Among 15 crystals of four elements, one with an effective hole mass of 1.32 mₑ, within 0.03 mₑ, is sought. Calculations use r2SCAN in VASP, for one candidate at a time. The geometries come from an earlier relaxation with PBE+D3(BJ). Earlier calculations provide the minimum direct gap for each candidate, as listed in the table.

```
candidate           minimum direct gap (eV)
TiSn4SeS9 (P3m1)                      0.539
Bi2TeSeS (R3m)                        0.378
W2Mo2Se7S (P3m1)                      0.905
LaYGeI2 (R3m)                         0.672
ZnCdSnO3 (P4mm)                       1.046
Mo4Te2Se3S3 (P3m1)                    0.630
WMoTe2Se2 (P3m1)                      1.276
BaBiS2F (P4/nmm)                      1.157
MgCdSnO3 (P4mm)                       1.445
MgAl2SiO6 (P-3m1)                     2.071
AlGa2InTe4 (P3m1)                     1.020
Zr4HfSe5S5 (P3m1)                     0.987
WMoSe2S2 (Cm)                         1.519
Zr2Hf2Se3S5 (Cm)                      0.743
GeSn3Se3S5 (Pm)                       0.814
```

The choice follows a trend seen in earlier results for crystals of four elements. Those with a larger minimum direct gap mostly have a larger effective hole mass.

WMoTe2Se2 is calculated first. It gives 0.97 mₑ.

Since the result is too low, MgCdSnO3 comes next. Its minimum direct gap of 1.445 eV is larger. The calculation gives 0.67 mₑ.

MgCdSnO3 does not follow the rule of thumb. Its result is further from the target. Other factors besides the minimum direct gap must matter. We go on. Since the result is too low, MgAl2SiO6 comes next. Its minimum direct gap of 2.071 eV is larger. The calculation gives 1.31 mₑ.

MgAl2SiO6 meets the target with 1.31 mₑ. This took three runs.